Matching a volume per atom within crystals that contain niobium

This search goes through 11 crystals that contain niobium until one reaches a volume per atom of 24.98 Å³ within 0.90 Å³. Calculations use PBE in the unnamed code, one candidate at a time. The table below lists the known mean atomic mass for every candidate.

<table>
<tr><th>candidate</th><th>structure</th><th>mean atomic mass (u)</th></tr>
<tr><td>Nb3B5</td><td>P4mm</td><td>42</td></tr>
<tr><td>NbMoTe4</td><td>P-6m2</td><td>117</td></tr>
<tr><td>ZrNbSe3</td><td>P-6m2</td><td>84</td></tr>
<tr><td>YNbTl</td><td>P4/mmm</td><td>129</td></tr>
<tr><td>NbSi</td><td>P6_3/mmc</td><td>60</td></tr>
<tr><td>Nb2H3</td><td>P-3m1</td><td>38</td></tr>
<tr><td>Nb2Si2O</td><td>P4/mmm</td><td>52</td></tr>
<tr><td>Zr3NbTe2</td><td>P6/mmm</td><td>104</td></tr>
<tr><td>NbSi2</td><td>P6_422</td><td>50</td></tr>
<tr><td>NbIr</td><td>P4/mmm</td><td>143</td></tr>
<tr><td>Ta2NbO4</td><td>Amm2</td><td>74</td></tr>
</table>

Among crystals that contain niobium, a higher mean atomic mass has mostly gone with a larger volume per atom in earlier results. The search uses this to pick candidates.

Starting with Zr3NbTe2, we obtain a volume per atom of 37.79 Å³.

That is too high, so a crystal with a lower mean atomic mass comes next: Nb2Si2O, with a mean atomic mass of 52 u. It gives 19.28 Å³.

A straight line through the last two results puts the target at a mean atomic mass of about 68 u. Of the remaining candidates, Ta2NbO4 comes nearest (74 u) and gives 16.04 Å³.

This runs against the rule of thumb. The result for Ta2NbO4 lies further from the target, so the mean atomic mass does not tell the whole story. Since the value is too low, we choose ZrNbSe3, whose mean atomic mass is higher at 84 u. The result is 25.14 Å³.

This crystal meets the target of 24.98 Å³ within tolerance, so the search stops.